Calculations with PBEsol in the unnamed plane-wave code are used to determine the share of O replaced by S at which BaTiO3 (cubic perovskite) has a volume per atom of 21.562 Å³, within 0.500 Å³. Calculations are available only at 0, 33.3, 66.7, 83.3 and 100 %, so the question can be answered only for these settings.

At 66.7 %, the initial calculation yields 18.641 Å³. Because the value falls short of the target and one run gives no direction, the next calculation is made at 33.3 %, with the result 15.759 Å³. Reversing direction after the wrong step, the next run is made at 83.3 % and yields 19.988 Å³. Since the last step did not go far enough, the setting is moved further in the same direction, to 100 %, where the result is 21.527 Å³. With this value inside the tolerance, no further runs are needed.

A complete record of the runs, in the order they were made, is given below.

```
share replaced (%)	volume per atom (Å³)
66.7	18.641
33.3	15.759
83.3	19.988
100	21.527
```